## Finding the share of Mo replaced by W that gives HfTa2Mo3C6 (Pm) a target volume per atom

At which share of Mo replaced by W does the volume per atom of HfTa2Mo3C6 (Pm) come to 11.015 Å³, within 0.004 Å³? Calculations with PBE in CP2K answer the question. A run is possible at 0, 33.3, 66.7 and 100 %, and at no setting in between or beyond.

At 33.3 %, the first calculation yields 10.986 Å³.

Too low, but one run leaves the direction unknown. We therefore run at 66.7 %, which yields 10.952 Å³.

The last two runs, joined by a straight line, point to about 5 %. The closest available setting, 0 %, gives 11.015 Å³.

The target, 11.015 Å³, is reached within the tolerance, and the search stops.